Among 11 crystals that contain copper, the task is to find one with a bulk modulus of 142.7 GPa, within 4.0 GPa. The bulk modulus is calculated with MACE-MPA-0 in MACE 0.3.16, one candidate at a time. From earlier calculations, the volume per atom is already known for each candidate. The values are as follows.

| candidate | structure | volume per atom (Å³) |
|---|---|---|
| ScAl3Cu2O8 | R-3m | 10.291 |
| GaInNi2Cu2 | P-6m2 | 13.670 |
| CoCu3 | Imm2 | 11.707 |
| La2InCu | P4/mmm | 27.521 |
| CoNiCu3Pt | P3m1 | 12.490 |
| In2Co3Cu3Ag3Pd | P3m1 | 16.714 |
| AlCu2Ru | F-43m | 12.783 |
| Mg2Cu3O5 | I-4m2 | 11.904 |
| Ti2CuRu | P4/mmm | 14.435 |
| Cu2SeO5 | C2/m | 13.381 |
| Sr2Tl2CuO6 | Cmce | 15.107 |

In earlier results for crystals that contain copper, the volume per atom and the bulk modulus mostly move in opposite directions, so that a larger volume per atom tends to mean a lower bulk modulus. The candidates are picked with this in mind.

Starting with La2InCu, the calculated bulk modulus is 45.0 GPa.

That is too low. A candidate with a smaller volume per atom is needed, so In2Co3Cu3Ag3Pd (16.714 Å³) comes next and gives 91.7 GPa.

The result is below the target. We therefore move to a crystal with a smaller volume per atom, namely CoCu3 (11.707 Å³), which gives 145.1 GPa.

The result lies within the tolerance, which makes this the crystal the search set out to find.